## Search among crystals that contain selenium for a set density

There are 11 crystals that contain selenium. We need one with a density of 5.153 g/cm³ within 0.100 g/cm³. Each candidate is run separately with MACE-MPA-0 in MACE. The table lists the known mean atomic mass of each candidate.

```
candidate   structure  mean atomic mass (u)
ZrTiGe2Se8       Immm                    76
Ge3SnSe4        Pm-3m                    82
MgCdSe2         I-42d                    74
ZnHg3Se2S2       P3m1                   111
Zn2PbTe2Se         Cm                   112
Ti2GaCuSe6     P4/mmm                    70
Hf2SeN           Pmm2                   112
Mg2SeS           P3m1                    40
Mn4Te2SeS         R3m                    73
Zn2SeS           R-3m                    60
Co2SeS          P-6m2                    57
```

Guide for the choice: among crystals that contain selenium, a higher mean atomic mass has mostly come with a higher density in earlier results.

Run 1 is MgCdSe2. The density comes out at 4.280 g/cm³. Too low, so we look for a higher mean atomic mass. Ge3SnSe4 has 82 u. It gives 5.667 g/cm³. A linear estimate puts the target at about 79 u in mean atomic mass. The nearest candidate left is ZrTiGe2Se8, with 76 u. Result: 5.132 g/cm³. ZrTiGe2Se8 gives 5.132 g/cm³. This is within tolerance. Done in three runs.